The aim is to locate the biaxial strain in the (0001) plane for which Zn4HgSe2S3 (Cm) has a minimum direct gap of 0.263 eV, accurate to 0.006 eV, and SIESTA calculations at the WC level serve this purpose. Because runs can be performed only at -1, 0, +1 and +2 %, the discussion that follows is confined to these settings.

Starting at +1 %, one obtains 0.239 eV. The result falls short of the target, but one run alone does not reveal which way to move, so a further calculation at +2 % follows and gives 0.266 eV. This value is within the tolerance of the target, so no further runs were needed, and the search was complete after two runs. Between the calculated settings, exactly 0.263 eV would correspond to roughly +1.89 %.